To find the strain along [001] under uniaxial stress giving TiN (rock salt) a density of 5.39 g/cm³ (tolerance 0.01 g/cm³), a series of rSCAN calculations was carried out in VASP. Runs can be carried out at -2, -1, 0, +1 and +2 %, and nowhere in between.

At -1 %, the first calculation gives 5.46 g/cm³. At this stage the result is too high. It is known that stretching a crystal usually lowers its density, so the search moved to 0 %, which gave 5.43 g/cm³. A linear estimate from the last two runs puts the target at roughly +1.3 %. The closest setting available is +1 %, and it gives 5.39 g/cm³. The result is within the tolerance, and no further runs are needed.

Below is the full set of runs, listed in the order performed.

| strain (%) | density (g/cm³) |
|---|---|
| -1 | 5.46 |
| 0 | 5.43 |
| 1 | 5.39 |